It was to be found at which pressure the minimum direct gap of MgZnSe2 (R3m) comes to 2.51 eV, within 0.02 eV. For this, calculations were run with r2SCAN in VASP 6.6.1. Calculations are restricted to the settings 0, 1.5, 3, 4.5 and 6 GPa, and no others can be run.

First, a run at 0 GPa was made, giving 2.24 eV.

Since the first run already used an extreme setting and its value came out too low, the search could only continue in one direction. The next run was made at 1.5 GPa, which gave 2.34 eV.

A linear estimate from the last two runs puts the target at about 4.1 GPa, so the nearest setting available, 4.5 GPa, was used next. It gave 2.51 eV.

The tolerance is met by this value, so the search was concluded.